Calculations with PBEsol in VASP were run one candidate at a time to find which of 11 crystals of space group P2/m had a density of 7.951 g/cm³, within 0.400 g/cm³.

The following table lists the mean atomic mass, already known for each candidate.

| candidate | mean atomic mass (u) |
|---|---|
| LiAg2 | 74 |
| NiPdTe4 | 113 |
| CoNiSe4 | 72 |
| MgBe5B4O12 | 14 |
| SiSn3O8 | 43 |
| Fe3NiPt3Ir | 125 |
| TiRe7 | 169 |
| Hf3Mo3CN5 | 75 |
| Nb2AsNO | 58 |
| ScGaTl2Se4 | 105 |
| ZrTiGe2 | 71 |

For crystals of space group P2/m, earlier results had shown that the mean atomic mass and the density mostly rose together, with a higher mean atomic mass giving a higher density. We relied on this when choosing.

Hf3Mo3CN5 was taken first, and its density came out at 11.645 g/cm³.

Since the value was too high, the next candidate had a lower mean atomic mass. This was SiSn3O8, with a mean atomic mass of 43 u, and it gave 6.398 g/cm³.

A straight line through the last two results put the target at a mean atomic mass of about 52 u. Of the candidates left, Nb2AsNO came nearest, at 58 u, and it gave 5.358 g/cm³.

Against expectation from the rule of thumb, the value for Nb2AsNO moved away from the target, so other factors besides mean atomic mass played a part. The search was continued. Since the value was too low, the next candidate had a higher mean atomic mass. This was LiAg2, with a mean atomic mass of 74 u, and it gave 7.784 g/cm³.

This was the crystal in question, found after four runs.